The question: at which share of In replaced by Al does the lattice parameter a of InSb (zinc blende) reach 6.33 Å, within 0.02 Å? We answer it with PBEsol calculations in VASP. Only 0, 25, 50, 75 and 100 % can be used as settings.

First run: 0 %. Result: 6.52 Å. The first run used the setting at one end of the range, and its value came out too high. Only settings on one side remain, so 25 % is next. It gives 6.43 Å. Draw a straight line through the last two points. It hits the target near 53 %. The next run is at 50 % and gives 6.34 Å. The tolerance is met, and no further run is needed.